The aim was to find which of 14 germanium vacancies in crystals that contain germanium had a defect formation energy of 3.17 eV, within 0.40 eV. The defect formation energy was calculated with PET-OMat-S in UPET for one candidate at a time. Previously calculated values of the outward shift of the neighbours for the candidates were as follows.

| candidate | crystal structure | defect | mean outward shift of neighbours (Å) |
|---|---|---|---|
| TiPdGe | P-62m | Ge vacancy (next to 3 Pd and 6 Ti), cell of 26 atoms | -0.1 |
| GeO2 | P4_2/mnm | Ge vacancy, −2% biaxial strain in the (001) plane, cell of 23 atoms | 0.1 |
| Cd2GeSnO6 | R3 | Ge vacancy, cell of 39 atoms | 0.1 |
| Si3Ge3SnC | Pmm2 | Ge vacancy (next to 2 Si and 2 Sn), cell of 31 atoms | -0.4 |
| SiGe | Cc | Ge vacancy (next to 1 Ge and 3 Si), cell of 35 atoms | -0.3 |
| Ge | P6_3/mmc | Ge vacancy (site 2 of 2), cell of 31 atoms | -0.2 |
| Si2GeC | P-4m2 | Ge vacancy, cell of 31 atoms | -0.2 |
| Zr3Ge3N8 | C2 | Ge vacancy (site 2 of 2), cell of 27 atoms | 0.2 |
| SiGe11 | P3m1 | Ge vacancy (site 5 of 11), cell of 47 atoms | -0.1 |
| GeAsSe | – | Ge vacancy (site 1 of 2), sheet, cell of 23 atoms | -0.6 |
| Cd2SiGeAs4 | I-4 | Ge vacancy, cell of 31 atoms | -0.6 |
| Si2Ge3C | P3m1 | Ge vacancy (next to 3 Ge and 1 Si), cell of 23 atoms | -0.3 |
| Ni6SiGe | P4/mmm | Ge vacancy, cell of 31 atoms | 0.0 |
| Si3Ge4Sn | R3m | Ge vacancy (site 4 of 4), cell of 31 atoms | -0.4 |

In earlier results for germanium vacancies in crystals that contain germanium, crystals whose outward shift of the neighbours was larger mostly also had a higher defect formation energy. Candidates were chosen with this in mind.

The Ge vacancy in GeO2 was calculated first, and its defect formation energy was found to be 10.99 eV.

The value lay above the target, so the search moved to a smaller outward shift of the neighbours. For the Ge vacancy in Si3Ge3SnC, with -0.4 Å, the calculation gave 0.18 eV.

As the value fell short of the target, the next candidate was the Ge vacancy in Ge, whose outward shift of the neighbours was larger at -0.2 Å. The result was 2.38 eV.

To raise the result, a candidate with a larger outward shift of the neighbours was selected, namely the Ge vacancy in TiPdGe (-0.1 Å). It gave 2.57 eV.

The value lay below the target, so the search moved to a larger outward shift of the neighbours. For the Ge vacancy in Ni6SiGe, with 0.0 Å, the calculation gave 2.88 eV.

The crystal was therefore the one sought, and the search concluded.